Target mean nearest-neighbour distance of Ca2MgGe2Pb (P-4m2) via control of biaxial strain in the (110) plane

This search determines the biaxial strain in the (110) plane that brings the mean nearest-neighbour distance of Ca2MgGe2Pb (P-4m2) to 2.994 Å, within 0.003 Å. Calculations use MACE-MPA-0 and are performed in MACE 0.3.16. Runs are available only at the following settings: -2.4, -1.2, 0, +1.2 and +2.4 %.

The initial calculation at 0 % yields 3.011 Å. Because stretching a crystal usually moves its atoms apart, and the value obtained so far is too high, the search moves to -1.2 %. This run gives 2.995 Å. This meets the target within the tolerance, which concludes the search.